Finding a target estimated Vickers hardness among crystals of space group Pm

Goal: among 11 crystals of space group Pm, find one with an estimated Vickers hardness of 21.32 GPa within 0.09 GPa. Each candidate is calculated in turn with PET-OMAD-S using UPET 0.3.1.

Known values of the volume per atom, from earlier calculations, for each candidate:

\begin{tabular}{lr}
\hline
candidate & volume per atom (Å³) \\
\hline
Ga5InAs4N2 & 19.2 \\
Al3InAs4 & 24.1 \\
Al5In3Sb3As2P3 & 25.9 \\
Al3InP4 & 21.6 \\
Al3GaAs2P2 & 21.6 \\
GaIn3As2P2 & 25.3 \\
Si8GeC7 & 11.4 \\
AlGa3As2P2 & 21.4 \\
Al3GaSbAs2P & 23.6 \\
Ga3InAs2P2 & 22.7 \\
Al2Ga3In5Sb10 & 31.6 \\
\hline
\end{tabular}

The choice is guided by earlier results for crystals of space group Pm: where the volume per atom is larger, the estimated Vickers hardness is mostly lower.

1. With Al5In3Sb3As2P3 as the starting point, the result is 4.23 GPa.
2. Too low. Turning to a smaller volume per atom, the next candidate is Si8GeC7 (11.4 Å³), which gives 21.32 GPa.

With a result matching 21.32 GPa, this crystal is the one looked for. It took two runs.